**Target density for ZrTi6PtSi8 (Pm): search over pressure**

At which pressure does the density of ZrTi6PtSi8 (Pm) come to 5.76 g/cm³, within 0.01 g/cm³? Calculations with PET-OMAD-S in UPET 0.3.1 are used to answer this. Runs can be performed at 0, 2.5, 5 and 7.5 GPa, and at no other setting.

The first run, at 2.5 GPa, gives 5.67 g/cm³. It is known that pressure raises the density. As the value was too low, the search moved to 7.5 GPa, and the result was 5.85 g/cm³. From a straight line through the two latest runs, the target lies at about 5.0 GPa. The nearest setting available is 5 GPa. It gives 5.76 g/cm³. The deviation from the target is within the tolerance. The search therefore ends.